At what biaxial strain in the (0001) plane does the minimum direct gap of GaN (wurtzite) come to 1.655 eV, within 0.010 eV? Calculations with LDA in FLEUR answer this. Before these calculations, the structures were relaxed with PBEsol. Values exist only at 0, +0.8, +1.6 and +2.4 %, with no intermediate settings.

Run one, at 0 %, gives 1.948 eV. Since the result at the extreme setting was already too high, the search continues on the one remaining side with +1.6 %, which gives 1.766 eV.

A straight line through the last two runs reaches the target at about +2.58 %, and the nearest available setting, +2.4 %, gives 1.654 eV. The result matches the target of 1.655 eV within the tolerance, so the search ends after three runs.

The table below gives every run in sequence.

```
strain (%),minimum direct gap (eV)
0,1.948
1.6,1.766
2.4,1.654
```